# Matching a wanted formation energy among crystals that contain ruthenium

Our task is to find, among 11 crystals that contain ruthenium, a crystal whose formation energy is -1.22 eV/atom, within 0.05 eV/atom. Each candidate is calculated in turn with r2SCAN, using the unnamed code. The mean nearest-neighbour distance of each candidate is known from earlier calculations and is listed below.

\begin{tabular}{lr}
\hline
candidate & mean nearest-neighbour distance (Å) \\
\hline
Ca2LaRuO6 (R-3) & 2.0807 \\
TaCo2Ru (P4/mmm) & 2.6164 \\
GaRu (CsCl type) & 2.5966 \\
Ni4Ru4Si5Ge3 (Pm) & 2.3591 \\
Rh3Ru (Cu3Au type) & 2.6829 \\
TaInRu2 (Heusler) & 2.7406 \\
HfTi2RuN4 (P4mm) & 2.0812 \\
Nb8Ru (I4/mmm) & 2.7953 \\
ZrHfRuN3 (P3m1) & 2.2018 \\
Ru2SnPbO6 (P4/mmm) & 2.1345 \\
Nb2CuRu (Cmmm) & 2.7515 \\
\hline
\end{tabular}

For crystals that contain ruthenium, earlier results suggest that mean nearest-neighbour distance and formation energy mostly rise together. A candidate with a larger mean nearest-neighbour distance is therefore likely to have a higher formation energy, and we choose accordingly.

1. The search opens with Nb8Ru. Its formation energy is -0.13 eV/atom.
2. Too high, then, and so the next candidate should have a smaller mean nearest-neighbour distance. We take ZrHfRuN3 (2.2018 Å) and find -1.19 eV/atom.

This crystal meets the requirement, which completes the search.